## Finding the biaxial strain in the (100) plane that gives Ni3Sn2Sb2 (C2/m) a chosen volume per atom

For Ni3Sn2Sb2 (C2/m), which biaxial strain in the (100) plane gives a volume per atom of 17.935 Å³, to within 0.030 Å³? Calculations with PBEsol, run in VASP 6.6.1, will tell us. Calculations can only be run at the following settings: -2, -1, 0, +1 and +2 %.

A first run at 0 % yields 17.769 Å³.

The value so far is too low. Since stretching a crystal usually gives it more volume, the next setting should be +1 %, which gives 17.942 Å³.

This result is close enough to the target, so no further runs are needed.

Interpolated between the runs, the value of exactly 17.935 Å³ lies at about +0.96 %.